Task: find the share of S replaced by Se at which the effective electron mass of NaLiS2 (P3m1) reaches 0.344 mₑ, within 0.010 mₑ. Calculations with PBE in VASP answer this. Calculations can be set up at 0, 25, 50, 75 and 100 % and at no other settings.

At 75 %, the result is 0.278 mₑ. The value is below target. To find the direction, the next run is at 50 %: 0.347 mₑ. With this result inside the tolerance, the search ends. It took two runs. Exactly 0.344 mₑ corresponds to roughly 51.1 %, by interpolation between the runs.